### How the biaxial strain in the (0001) plane controls the band gap of Mg4As2O9 (P-3c1)

For Mg4As2O9 (P-3c1), where does the band gap hit 3.152 eV, to within 0.030 eV, as we vary the biaxial strain in the (0001) plane? We find out with PBE in the unnamed code. Now, runs can be done at -3.6, -2.4, -1.2 and 0 %, but not at any other setting.

Our opening run at 0 % yields 3.080 eV. An extreme setting was tried first, and its value is too low. The search therefore moves to the remaining side, starting with -1.2 %, which yields 3.248 eV. What we end up with is a target, 3.152 eV, caught between -1.2 % and 0 %, two adjacent settings whose results both miss it by more than the tolerance. Of the two, 0 % comes closer, giving 3.080 eV, and a linear estimate between them places the target at about -0.5 %.